This part of the data set looks for a crystal among 14 crystals that contain silicon whose minimum direct gap is 5.765 eV, to within 0.300 eV. Candidates are calculated one after the other with PBE0@PBE in GPAW. Structural relaxation was done in a separate, earlier step with PBEsol, and the values here were computed on the resulting structures.

The table below gives the mean atomic mass of each candidate, which was already known before the search began.

```
candidate,structure,mean atomic mass (u)
Si3GeO8,Pmmm,23.7
MgSiS3,R-3,29.7
SiGeO4,P6_3mc,27.5
SiO2,P6_3/mmc,20.0
SiC,zinc blende,20.0
Zr2SiGeO8,P-4m2,34.3
ZnGa6SiN8,Pm,39.0
Si2GeC,I-42d,35.2
SiO2,I4_1/amd,20.0
Si2CO6,C222,18.2
Si3SnO8,Pmmm,27.6
SiGeSn2O8,Cmmm,38.8
Si2SnO6,C2,30.1
Si15Ge,Amm2,30.9
```

Among crystals that contain silicon, earlier results indicate that a higher mean atomic mass mostly goes with a smaller minimum direct gap, so the search was steered by the mean atomic mass of each candidate.

A first calculation, for MgSiS3, returns 3.522 eV. The result is too low. A crystal with a lower mean atomic mass is chosen next, namely Si3GeO8, with 23.7 u, and the calculation gives 6.739 eV. A straight line through the last two results puts the target at a mean atomic mass of about 25.5 u. Of the candidates left, SiGeO4 comes closest, with 27.5 u, and gives 6.723 eV. That result is too high, so the next candidate is a crystal with a higher mean atomic mass: Si3SnO8, whose mean atomic mass is 27.6 u. It gives 5.824 eV. With this the search ended, since this crystal meets the target of 5.765 eV, after four runs in total.